## Searching crystals of space group P31m for a wanted shear modulus

The task: among 10 crystals of space group P31m, find one whose shear modulus is 85.1 GPa, within 3.0 GPa. We run MACE-MPA-0+D3(BJ) in MACE for one crystal at a time. Earlier calculations give the mean nearest-neighbour distance of each candidate. Here they are.

```
candidate,mean nearest-neighbour distance (Å)
AlIn2Si3C3N3,1.879
AlGa2In9Se12,2.609
Al5GaN6,1.894
Al2GaIn9Se12,2.609
Al3GaIn2N6,1.935
AlGa9In2Se3S9,2.384
MgZn5O6,1.982
Al4TeSe2S,2.427
Al2Ga9InSe3S9,2.372
B6As5N,1.879
```

Among crystals of space group P31m, a larger mean nearest-neighbour distance mostly goes with a lower shear modulus, according to earlier results. That helps us pick the next candidate.

The first candidate is Al2Ga9InSe3S9. Its shear modulus comes out as 22.6 GPa. We are below the target. So we look for a smaller mean nearest-neighbour distance. AlIn2Si3C3N3, at 1.879 Å, gives 96.4 GPa. Using a straight line through the last two results, we aim for a mean nearest-neighbour distance near 1.954 Å. The best match left is Al3GaIn2N6, at 1.935 Å. It gives 88.0 GPa. So the search ends here, after three runs. This is the crystal we wanted.